### Target lattice parameter a for Cd4SeS3 (Cm): scan of share of S replaced by Te

Sought: the share of S replaced by Te at which Cd4SeS3 (Cm) has a lattice parameter a of 16.664 Å, within 0.100 Å. Calculations with r2SCAN in VASP. Of all settings, only 0, 33.3, 66.7 and 100 % can be used for runs.

The first run, at 0 %, gives 15.521 Å. 66.7 % is tried next, as the first run, made at the outermost setting, came out too low and left settings on one side only. Result: 16.415 Å. A straight line through the last two results points to about 85 %. The nearest setting, 100 %, gives 16.895 Å. No setting meets the target of 16.664 Å. The neighbouring settings 66.7 % and 100 % bracket it, but neither is within tolerance. Closest is 100 % with 16.895 Å. A linear interpolation reaches the target at about 84 %.